# The density of ZnCd2Te2Se (Imm2) as a function of biaxial strain in the (100) plane

Calculations with SevenNet-0 in SevenNet 0.13.0 serve to find the biaxial strain in the (100) plane that brings the density of ZnCd2Te2Se (Imm2) to 5.33 g/cm³, to within 0.01 g/cm³. Calculations are available only at 0, +1, +2 and +3 %, so the answer must be chosen from these settings.

The search begins at 0 % with a value of 5.44 g/cm³.

The value so far is too high. Since stretching a crystal usually lowers its density, the next run uses +2 %, which gives 5.33 g/cm³.

This agrees with the target of 5.33 g/cm³ within the tolerance, so the search ends after two runs.